This part of the data set records a search for the biaxial strain in the (001) plane that brings the strain normal to the plane of SiO2 (rutile) to -0.528 %, to within 0.100 %, using calculations with PBEsol in the unnamed code. The settings available for runs are -2, -1, +1 and +2 %, and each run uses exactly one of them.

Starting at -1 %, the value obtained is 0.540 %.

The value so far was too high, and since a crystal that is stretched in a plane usually gets thinner across it, the search moved to +1 %, which gave -0.502 %.

This meets the target of -0.528 % within the tolerance, and the search stopped after two runs in total.